Search for a specified band gap in crystals that contain strontium

Using r2SCAN+SOC in the unnamed plane-wave code, we calculate the band gap of 11 crystals that contain strontium one by one until a value of 1.6 eV, within 0.1 eV, is found. Earlier calculations give the volume per atom for every candidate, as listed in the following table.

| candidate | structure | volume per atom (Å³) |
|---|---|---|
| SrBi2O6 | P-31m | 16.02 |
| SrTaNO2 | Pmc2_1 | 13.22 |
| Sr2LiReO6 | Fm-3m | 12.08 |
| Sr2TiSnO6 | Fm-3m | 12.65 |
| SrTiO3 | R-3 | 13.22 |
| SrO | NiAs type | 16.91 |
| SrMoO4 | I4_1/a | 14.62 |
| SrWS4 | I4_1/a | 26.44 |
| Sr4Sn2BiSbP4 | I4mm | 29.25 |
| BaNa3Sr2P3 | Amm2 | 26.39 |
| BaSrHfSnO6 | Pmmm | 13.99 |

For crystals that contain strontium, earlier results indicate that the band gap is mostly smaller where the volume per atom is larger. This trend guides the search. The calculation begins with SrTiO3 and yields 4.1 eV. Being above the target, the result calls for a larger volume per atom. The next candidate, BaNa3Sr2P3 at 26.39 Å³, gives 1.6 eV. This crystal meets the target, and no further candidates are examined.